### Screening crystals with the Heusler structure for a target minimum optical phonon frequency

The question is which of 11 crystals with the Heusler structure has a minimum optical phonon frequency of 169.4 cm⁻¹, within 3.0 cm⁻¹. We calculate the minimum optical phonon frequency with PET-OMat-S in UPET 0.3.1, one candidate at a time. Previous calculations supply the mean nearest-neighbour distance of each candidate. They are summarised in the following table.

| candidate | mean nearest-neighbour distance (Å) |
|---|---|
| LuMnRh2 | 2.7662 |
| NbCo2Ir | 2.5984 |
| AlOs2W | 2.6713 |
| Sr2NdIn | 3.6594 |
| TiCo2Bi | 2.6958 |
| Li2MnSn | 2.7906 |
| LiRh2As | 2.5676 |
| Ti2RuMo | 2.7020 |
| CdCo2Ge | 2.6042 |
| TiAl2Co | 2.6246 |
| MnGaCo2 | 2.4641 |

We let earlier results guide the search. For crystals with the Heusler structure, those with a larger mean nearest-neighbour distance have mostly shown a lower minimum optical phonon frequency.

1. For the first candidate, Ti2RuMo, the result is 165.6 cm⁻¹.
2. Since the value is too low, we picked AlOs2W, which has a smaller mean nearest-neighbour distance of 2.6713 Å. The result is 140.2 cm⁻¹.
3. The result for AlOs2W moved away from the target, against the rule of thumb, so the mean nearest-neighbour distance is not all that counts. Since the value is too low, we picked MnGaCo2, which has a smaller mean nearest-neighbour distance of 2.4641 Å. The result is 224.8 cm⁻¹.
4. From a linear estimate through the last two points, the target corresponds to a mean nearest-neighbour distance near 2.5998 Å. The closest candidate left is NbCo2Ir, at 2.5984 Å, which yields 86.2 cm⁻¹.
5. A straight line through the last two results puts the target at a mean nearest-neighbour distance of about 2.5178 Å. Of the remaining candidates, LiRh2As (2.5676 Å) comes nearest, and it gives 170.7 cm⁻¹.

This crystal meets the target within the tolerance, so no further candidates were needed after five runs.